The task: find the pressure that gives Pd (fcc) a change in volume per atom of -2.64 %, within 0.10 %. We calculate with AM05 in Quantum ESPRESSO 7.5. Our data set gives results at 2, 4, 6 and 8 GPa only.

At 8 GPa the calculation gives -3.49 %. With the first run placed at the extreme end of the range and its result too low, the search could only move in one direction. 6 GPa was therefore tried next, giving -2.69 %. This is close enough. We end the search here.